# Locating the pressure at which Cu3Ru5 (Im-3m) attains a given lattice parameter a

Using SevenNet with SevenNet-0, we determine the pressure at which the lattice parameter a of Cu3Ru5 (Im-3m) comes to 5.949 Å, allowing a tolerance of 0.004 Å. Runs are limited to 0, 2, 4, 6 and 8 GPa, and no intermediate settings are available.

The initial calculation at 0 GPa yields 5.974 Å.

So far the value is too high. It is known that pressure usually shortens the lattice parameters. The search therefore moves to 2 GPa, which gives 5.950 Å. This lies within the tolerance, and the search is complete after two runs in total.